We look for a crystal among 15 films with (11-20) faces whose surface energy is 2.036 J/m², within 0.100 J/m². The surface energy is calculated with PET-OMAD-S, using UPET, for one candidate after the other.

Earlier calculations give the mean nearest-neighbour distance for every candidate, as shown in the following table.

| candidate | crystal structure | film | mean nearest-neighbour distance (Å) |
|---|---|---|---|
| Ga5As3P2(11-20) | R3m | 8.0 Å | 2.38 |
| ZnTe(11-20) | wurtzite | 8.7 Å | 2.58 |
| TaN(11-20) | WC type | 5.8 Å | 2.09 |
| Si3Ge2Sn2C3(11-20) | R3m | 3.6 Å | 1.99 |
| Ba2N(11-20) | R-3m | 9.9 Å | 2.53 |
| AlIn4AsP4(11-20) | R3m | 6.2 Å | 2.48 |
| GeBiTe2(11-20) | R-3m | 8.3 Å | 2.83 |
| Ta2C(11-20) | CdI2 type | 4.6 Å | 2.10 |
| Li3GaIn(11-20) | R3m | 4.5 Å | 2.71 |
| HfB2(11-20) | P6/mmm | 10.9 Å | 2.01 |
| CdGeO3(11-20) | R-3c | 7.9 Å | 1.93 |
| WMoC(11-20) | P3m1 | 4.5 Å | 2.06 |
| ZnCdTe2(11-20) | P3m1 | 9.0 Å | 2.64 |
| VGaC2(11-20) | P6_3mc | 8.3 Å | 1.88 |
| Li5Mg(11-20) | P-6m2 | 4.6 Å | 2.95 |

The choice of candidate is guided by earlier results for films with (11-20) faces, in which a larger mean nearest-neighbour distance mostly came with a lower surface energy. We begin with CdGeO3(11-20). Its surface energy comes out as 0.894 J/m². The value falls short of the target, so we go to a smaller mean nearest-neighbour distance. For VGaC2(11-20) (mean nearest-neighbour distance 1.88 Å), the result is 1.972 J/m². With a result this close to 2.036 J/m², this crystal is the answer, found after two runs.